## CsGeBr2Cl (Cm): adjusting thickness of a film with (010) faces to reach a chosen electron affinity

Task for CsGeBr2Cl (Cm): tune the thickness of a film with (010) faces until the electron affinity hits 2.56 eV, within 0.04 eV. All runs use PBE in GPAW 26.7.0. The only settings we can calculate are 4, 8, 12 and 16 Å.

First run at 16 Å: 3.41 eV. The value from the first run, at an end of the range, is too high. The search therefore continues on the remaining side with 8 Å, and the result is 2.98 eV. We continue in the same direction, to 4 Å, since the last step falls short. Result: 2.54 eV. The value is close enough to 2.56 eV, so the search closes after three runs.